The question in this part is which of 11 crystals of space group Pmm2 has a density of states near the Fermi level of 0.27 states/eV per atom, within 0.03 states/eV per atom, where the density of states near the Fermi level is calculated for one candidate at a time with PW91 in SIESTA. The geometries were not relaxed as part of these calculations, but had been relaxed beforehand with PBEsol.

For each candidate, the mean atomic mass is already known, as shown in the table below.

```json
[
  {"candidate": "Ti3WSi4", "mean atomic mass (u)": 55},
  {"candidate": "AlBSbN", "mean atomic mass (u)": 43},
  {"candidate": "AlBAsN", "mean atomic mass (u)": 32},
  {"candidate": "Sr2Al2GaGe", "mean atomic mass (u)": 62},
  {"candidate": "VMnNi6", "mean atomic mass (u)": 57},
  {"candidate": "CoAg3", "mean atomic mass (u)": 96},
  {"candidate": "Co5Re3", "mean atomic mass (u)": 107},
  {"candidate": "AlBPN", "mean atomic mass (u)": 21},
  {"candidate": "Ga4BiAs3", "mean atomic mass (u)": 89},
  {"candidate": "ZrHfSiGe", "mean atomic mass (u)": 93},
  {"candidate": "AlIn3Sb2N2", "mean atomic mass (u)": 80}
]
```

The choice of candidates was guided by earlier results for crystals of space group Pmm2, which show that those with a higher mean atomic mass mostly have a higher density of states near the Fermi level as well. The search begins with AlBAsN, for which the calculation gives 0.20 states/eV per atom. Because the last result is too low, AlBSbN was taken next, as its mean atomic mass of 43 u is higher, and the calculation gives 0.26 states/eV per atom. Since this result lies within the tolerance, this crystal is the one being looked for, and the search was complete after two runs.